The question was at which share of As replaced by P the band gap of ZnGeAs2 (I-42d) reaches 1.37 eV, within 0.03 eV. We answered it with SCAN calculations in VASP. Before these calculations, all structures had already been relaxed with r2SCAN. The possible settings were 0, 25, 50, 75 and 100 %, and runs were restricted to these.

Starting at 25 %, we obtained 0.75 eV.

Too low. With only one point the direction was unclear, so we ran a second calculation at 50 %, which gave 1.09 eV.

From a linear estimate through the last two runs, the target lay at about 71 %. We ran the nearest available setting, 75 %, and got 1.29 eV.

The direction was right, but the step fell short. We went further, to 100 %, and got 1.44 eV.

No setting met the target. 75 % and 100 % are neighbours among the available settings and their results bracket 1.37 eV, but neither was within the tolerance. The closest was 100 %, with 1.44 eV. A straight line between the two results reaches the target at about 88 %.